**BaSe (rock salt): minimum direct gap against pressure**

Calculations with G0W0@PBE in ABINIT are used to find a suitable pressure for BaSe (rock salt). The target is a minimum direct gap of 3.149 eV. The tolerance is 0.004 eV. Structure relaxation was done in a separate step with PBEsol. Calculations are restricted to the settings 0, 0.5, 1 and 1.5 GPa.

The search starts at 0 GPa. The result is 3.204 eV.

An extreme setting was used first. Its result is too high. This leaves the settings on one side only. The workflow selects 1 GPa from them and obtains 3.150 eV.

The result matches the target of 3.149 eV within the tolerance. No further runs are needed.